At which shear strain between [1-100] and [11-20] does the band gap of SnS2 (CdI2 type) come to 2.549 eV, within 0.020 eV? We answer this with GLLB-SC calculations in GPAW 26.7.0. Structural relaxation had been carried out with HSE06+D3 before the present calculations. Calculations are available only at 0, +1.2, +2.4 and +3.6 %.

At +2.4 %, the first calculation yields 2.646 eV.

With the value too high and only one point available, the direction is unclear. A second run at +1.2 % gives 2.770 eV.

Drawing a straight line through the last two results gives about +3.3 % for the target. At +3.6 %, the nearest setting available, the result is 2.538 eV.

This value falls within the tolerance, and no further runs are needed.